### Biaxial strain in its plane and the band gap of WMoSe4 (single layer)

HSE06@PBE calculations in GPAW 26.7.0 locate the biaxial strain in its plane that gives WMoSe4 (single layer) a band gap of 1.693 eV, within 0.020 eV. These calculations use structures previously relaxed with r2SCAN. The setup permits calculations at 0, +1, +2 and +3 % and at no other settings.

The search begins at 0 %, which gives 1.927 eV. The search opens at the extreme end of the range, and the result there is too high. That leaves settings on one side only. We run +1 % next and obtain 1.816 eV. A linear estimate from the last two results points to roughly +2.1 %, so the next run goes to +2 %, the closest available setting, and returns 1.705 eV. This lies within the tolerance around the target of 1.693 eV, so the search stops after three runs.

For reference, the table lists each run described above in order of execution.

| strain (%) | band gap (eV) |
|---|---|
| 0 | 1.927 |
| 1 | 1.816 |
| 2 | 1.705 |